# Determination of the biaxial strain in the (0001) plane giving a set volume per atom for Ag2AuSn (P3m1)

Target: a volume per atom of 18.972 Å³ within 0.010 Å³ for Ag2AuSn (P3m1). Variable: biaxial strain in the (0001) plane. Calculations: PBEsol, GPAW. Runs can be made only at 0, +0.5, +1 and +1.5 %.

First run, at +0.5 %: 18.910 Å³.

Result so far: too low. Known relation: stretching a crystal usually gives it more volume. Next setting accordingly: +1 %. Value: 18.979 Å³. The target is 18.972 Å³, and this result is within the tolerance. Total: two runs.